On the pressure required for a chosen mean nearest-neighbour distance in Y5Ge3 (P6_3/mcm)

We determine the pressure at which the mean nearest-neighbour distance of Y5Ge3 (P6_3/mcm) reaches 2.934 Å to within 0.003 Å, using PET-OMat-S calculations in UPET. Runs are available exclusively at 0, 1.5, 3 and 6 GPa, and no intermediate settings were examined.

At 0 GPa, the first run returns 2.966 Å.

The result to date is too high. It is established that pressure usually brings the atoms closer together, so the search continues with 1.5 GPa, for which a value of 2.948 Å is obtained.

A linear estimate based on the last two runs places the target near 2.7 GPa. The closest setting available is 3 GPa, which yields 2.932 Å.

As this matches 2.934 Å within the tolerance, the procedure is complete after three runs.

The table below collects every run reported here, in the sequence in which it was performed.

```
pressure (GPa)  mean nearest-neighbour distance (Å)
0                                             2.966
1.5                                           2.948
3                                             2.932
```